We looked for the share of Y replaced by Sc at which YCu (CsCl type) has a mean nearest-neighbour distance of 2.9924 Å, to within 0.0100 Å, using r2SCAN in the unnamed plane-wave code. Runs were only possible at 0, 25, 50, 75 and 100 %.

The search began at 25 %. The result was 2.9530 Å. The value was below the target. Since the direction was not yet known, we tried 0 % next and got 2.9987 Å. This was within the tolerance, so the search ended after two runs. An interpolation between the runs gave about 3.4 % as the setting for exactly 2.9924 Å.